It is to be determined which of 12 point defects in crystals that contain niobium reaches a defect formation energy of 1.65 eV, with a tolerance of 0.20 eV. The calculations are run one candidate at a time in UPET 0.3.1, with PET-OMat-S.

The maximum shift of a host atom of each candidate, known from earlier calculations, is listed in the table below.

| candidate | crystal structure | defect | max. shift of a host atom (Å) |
|---|---|---|---|
| HfNbCN | P-6m2 | Hf vacancy, cell of 31 atoms | 0.09 |
| NbMo3CN3 | P3m1 | N vacancy (site 1 of 3), cell of 31 atoms | 0.07 |
| TiNbAlC | P-3m1 | Ti vacancy, cell of 31 atoms | 0.09 |
| Hf3TiNbC5 | R3m | Ti-on-Hf antisite (site 1 of 3), cell of 30 atoms | 0.05 |
| Ta3NbSi4C8 | I-4m2 | Si vacancy, cell of 31 atoms | 0.27 |
| TaNb2P3 | Cm | Nb vacancy (site 2 of 4), cell of 35 atoms | 0.06 |
| NbMo3N4 | P-6m2 | N vacancy (next to 6 Mo), cell of 31 atoms | 0.07 |
| NbSiC2 | P6_3mc | Si-on-C antisite (next to 1 Nb and 3 Si), cell of 32 atoms | 0.67 |
| YNbMo4 | F-43m | Y-on-Nb antisite, cell of 24 atoms | 0.06 |
| ZrNbCN | R3m | Zr-on-Nb antisite, cell of 28 atoms | 0.04 |
| HfNbW2C3 | R3m | C interstitial, cell of 29 atoms | 0.04 |
| Ta2Nb2CN3 | P3m1 | Ta vacancy (next to 6 N), cell of 31 atoms | 0.13 |

For point defects in crystals that contain niobium, earlier results indicate that the defect formation energy is mostly higher when the maximum shift of a host atom is larger. This trend was applied when selecting candidates.

The first candidate is the Y-on-Nb antisite in YNbMo4, for which 0.33 eV is obtained.

The value lies below the target, and a candidate with a larger maximum shift of a host atom is taken: the Ta vacancy in Ta2Nb2CN3 (0.13 Å), which gives 3.66 eV.

With the result above the target, the N vacancy in NbMo3CN3 is calculated next, as its maximum shift of a host atom of 0.07 Å is smaller. This yields 1.49 eV.

This crystal matches the target of 1.65 eV within the tolerance and is taken as the result of the search.